The question is at which pressure the volume per atom of HfSiO4 (I4_1md) reaches 9.277 Å³, within 0.030 Å³. Calculations with LDA in VASP 6.6.1 answer it. Calculations are available only at 0, 5, 10, 15 and 20 GPa, so the answer must be chosen from these settings.

In the first run, at 10 GPa, the value obtained is 9.556 Å³.

The value so far is too high. Since pressure lowers the volume per atom, the next run uses 20 GPa, which gives 9.257 Å³. This agrees with the target of 9.277 Å³ within the tolerance, so the search ends after two runs.